### A search of crystals of two elements for a given minimum direct gap

The question in this section is which of 10 crystals of two elements has a minimum direct gap of 4.02 eV, to within 0.10 eV. The minimum direct gap was calculated one candidate at a time with HSE06@PBE in GPAW. Prior to the calculations reported here, each structure was relaxed with PBE+D3(BJ). The table below gives the mean atomic mass of every candidate, which was known beforehand.

| candidate | structure | mean atomic mass (u) |
|---|---|---|
| SbCl3 | R-3 | 57.0 |
| BiCl3 | P-31m | 78.8 |
| AuI | P4_2/ncm | 161.9 |
| BiBr3 | C2/m | 112.2 |
| CdI2 | P6_3mc | 122.1 |
| MgF2 | CdI2 type | 20.8 |
| BiCl3 | C2/m | 78.8 |
| HfCl4 | P2/c | 64.1 |
| GaN | P6_3mc | 41.9 |
| PbO | Pbcm | 111.6 |

The choice of candidates was guided by earlier results for crystals of two elements, in which a higher mean atomic mass is mostly accompanied by a smaller minimum direct gap. The first candidate is HfCl4, and its minimum direct gap comes out as 5.41 eV. As this is too high, a crystal with a higher mean atomic mass was needed, and BiCl3 (C2/m), at 78.8 u, gives 4.08 eV. This is close enough to 4.02 eV to meet the tolerance, so this crystal is the one that was wanted.